A band gap of 2.23 eV, within 0.10 eV, is the target of this search among 11 crystals that contain oxygen. For each candidate, the band gap is obtained from a separate MS2 calculation in VASP. The crystal structures used here had been relaxed beforehand with PBEsol. The following table gives the known mean atomic mass of every candidate.

| candidate | structure | mean atomic mass (u) |
|---|---|---|
| NaLiTaNbO6 | R3 | 40 |
| YGa2InO6 | P-3m1 | 44 |
| KYHf2O6 | P4/mmm | 58 |
| ZrTi3O8 | P-4m2 | 30 |
| CdPbO3 | R32 | 74 |
| ScGa3O6 | Cm | 35 |
| Zr3GeO8 | C2/m | 40 |
| Li2NbBiO6 | R3 | 41 |
| Sc2Si2O7 | C2/m | 23 |
| BaSr2Sn4PbO12 | P4/mmm | 59 |
| La2VNiO6 | P4/mmm | 48 |

In earlier results for crystals that contain oxygen, the band gap is mostly smaller when the mean atomic mass is higher. The selection of candidates is based on this.

For Sc2Si2O7, the first candidate, the calculated band gap is 5.00 eV. This result is above the target, so a crystal with a higher mean atomic mass is taken next: La2VNiO6, whose mean atomic mass is 48 u. It gives 0.00 eV. Drawing a straight line through the last two points, the target should sit near a mean atomic mass of 37 u. ScGa3O6 is nearest among those left, with 35 u, and comes out at 3.07 eV. The last result exceeds the target. A candidate with a higher mean atomic mass is therefore calculated: YGa2InO6 (44 u), which yields 2.18 eV. This is within the tolerance around the target of 2.23 eV, so this crystal is the one sought. The search is ended after four runs.